Finding the thickness of a film with (11-20) faces that gives ZnTe (wurtzite) a chosen ionisation energy

Here the thickness of a film with (11-20) faces serves as the setting to be tuned. The goal is an ionisation energy of 5.62 eV for ZnTe (wurtzite), within 0.02 eV, as calculated with PBE in VASP. The search is restricted to 4.4, 6.5, 8.7 and 10.9 Å, since runs are possible at these settings alone.

The search begins at 10.9 Å, which gives 5.30 eV. The first run was made at an extreme setting. Its result was too low. This left only the settings on one side as candidates. The next choice was 6.5 Å, which gave 5.48 eV. The last step went the right way but not far enough. The next run is at 4.4 Å, further on. It gives 5.62 eV. The target was 5.62 eV, and this result lies within the tolerance. The search therefore ends.